**Strain along [001] under uniaxial stress as a control on the band gap of BaSrZrTiO6 (F-43m)**

For BaSrZrTiO6 (F-43m), the goal is a band gap of 2.68 eV within 0.01 eV, and the strain along [001] under uniaxial stress that gives it is sought through r2SCAN calculations in VASP 6.6.1. Runs are possible at 0, +1.5, +3 and +4.5 % only, so the answer has to be one of these settings.

The search begins at 0 %, with a result of 2.86 eV. With the first setting already at the limit of the range and its result too high, every remaining candidate lies on one side. Next in line is +3 %, with a result of 2.74 eV. According to a straight line through the two latest runs, the target should be met near +4.5 %. The nearest setting, +4.5 %, gives 2.68 eV. Here the target of 2.68 eV is met within the tolerance, after three runs in total.